Finding the biaxial strain in the (0001) plane at which MgPb2Se3 (P-3m1) reaches a target volume per atom

Using GPAW 26.7.0 with r2SCAN, we search for the biaxial strain in the (0001) plane that gives MgPb2Se3 (P-3m1) a volume per atom of 26.77 Å³, accepting any result within 0.07 Å³ of this value. Only the settings -2.4, -1.2, 0, +1.2 and +2.4 % are admissible in the runs, which means that the search proceeds over these values alone.

A first calculation at 0 % gives a value of 26.43 Å³. As the current result is too low and stretching a crystal usually gives it more volume, the search continues on the side this indicates, with +2.4 %. That run gives 27.11 Å³. The linear estimate from the last two runs places the target at roughly +1.2 %, so the next run is made at +1.2 %, the nearest setting available. It gives 26.78 Å³. Since this falls inside the tolerance, the search ends, after three runs in total.